I tried to identify which of 11 crystals that contain cadmium has an effective hole mass matching 0.243 mₑ within 0.008 mₑ. For this I ran OFR2 calculations in VASP, one candidate at a time. I started from earlier calculations of the band gap, which I collected for all candidates in this table:

\begin{tabular}{lr}
\hline
candidate & band gap (eV) \\
\hline
Cd4TeSeS2 (Cm) & 0.6 \\
CdSe (wurtzite) & 0.8 \\
CdSe (zinc blende) & 0.8 \\
Al2GaCd3As3Se3 (Cm) & 1.1 \\
GaCd2AgSe4 (I-42m) & 0.6 \\
InCd2AgSe4 (I-42m) & 0.4 \\
MgCd2HgSe4 (I-42m) & 0.9 \\
Cd6SeS5 (P3m1) & 0.9 \\
AlCd2AgSe4 (I-42m) & 1.0 \\
Mg2Zn2CdSe5 (I-4m2) & 1.7 \\
AlCdPS (R3m) & 2.0 \\
\hline
\end{tabular}

Earlier results for crystals that contain cadmium show that those with a larger band gap mostly have a larger effective hole mass. I used this to guide my choice.

I began the search with GaCd2AgSe4 and obtained 0.213 mₑ.

Because the result was too low, I looked for a larger band gap and chose CdSe (wurtzite) at 0.8 eV. I got 0.230 mₑ.

I drew a straight line through my last two results, which reaches the target at a band gap of roughly 1.0 eV. I therefore chose AlCd2AgSe4, whose band gap is 1.0 eV, and got 0.372 mₑ.

Since the result was above the target, I moved to a smaller band gap and tried MgCd2HgSe4 (0.9 eV), which gave 0.240 mₑ.

I took this crystal as the answer, having made four runs.